**The minimum direct gap of SnS2 (Fd-3m) as a function of strain along [001] under uniaxial stress**

A series of GLLB-SC calculations in GPAW 26.7.0 was undertaken to establish the strain along [001] under uniaxial stress at which the minimum direct gap of SnS2 (Fd-3m) lies within 0.020 eV of 2.494 eV. All calculations start from structures that had previously been relaxed with HSE06. The runs are restricted to -3.6, -2.4, -1.2 and 0 %, and no other settings are available.

The initial run was made at 0 % and produced 2.611 eV.

The first run used the setting at one end of the range, and its value came out too high. That leaves only the settings on one side, so -2.4 % is tried next. It gives 2.396 eV.

A straight line through the last two runs reaches the target at about -1.3 %. The nearest available setting is -1.2 %, which gave 2.501 eV.

The target of 2.494 eV is thus reached at -1.2 %, where the value is 2.501 eV.